Calculations with revPBE in FLEUR determine at which strain along [0001] under uniaxial stress the minimum direct gap of Cd4Te2SeS (P3m1) reaches 0.194 eV, to within 0.010 eV. Structures come from a prior relaxation with PBEsol. No setting other than -2, -1, 0, +1 and +2 % can be run.

At 0 %, the first run yields 0.307 eV. Above the target, and with one run the way to go is unclear. The run at -2 % gives 0.406 eV. By a linear estimate the target lies at about +2.3 %. The run at +2 %, the nearest setting, gives 0.190 eV. The result lies close enough to 0.194 eV, within the tolerance, and the search is complete.